Among 13 crystals that contain oxygen, we seek one whose elastic constant C11 is 165.2 GPa, to within 10.0 GPa. Runs in VASP with PBE give the elastic constant C11 candidate by candidate.

Each candidate already has a calculated formation energy. The values are these:

```
candidate  structure  formation energy (eV/atom)
Cu3AuSO          R3m                     -0.2178
La2AlBiO6        R-3                     -2.6988
SrO        rock salt                     -2.7390
Al2O3            R-3                     -2.9552
Zr2TiSiO8      I-4m2                     -3.1598
ZnIn4CdO8      F-43m                     -1.4768
InCuO2          R-3m                     -1.1417
Mg2ZrO4       spinel                     -2.9930
TiPbTeO2      P4/mmm                     -1.2756
ZnIn2O4       spinel                     -1.5149
NbAsO5        P4/nmm                     -1.9309
CsLiCrO4       F-43m                     -2.0959
GeO2        P4_2/mnm                     -1.6127
```

Among crystals that contain oxygen, earlier results show that a higher formation energy mostly goes with a lower elastic constant C11. This guides the choice. The candidate NbAsO5 goes first and gives 227.0 GPa. The value is too high. Next comes ZnIn4CdO8, with a higher formation energy of -1.4768 eV/atom, and it gives 176.3 GPa. The last two results, joined by a straight line, call for a formation energy near -1.3774 eV/atom. Among the candidates left, TiPbTeO2 at -1.2756 eV/atom comes nearest and gives 193.3 GPa. Against the rule of thumb, TiPbTeO2 lands further from the target. The formation energy is clearly not the only factor. Since the value is too high, we choose InCuO2, whose formation energy is higher at -1.1417 eV/atom. Its result is 163.2 GPa. The candidate InCuO2 meets the target with 163.2 GPa, after four runs.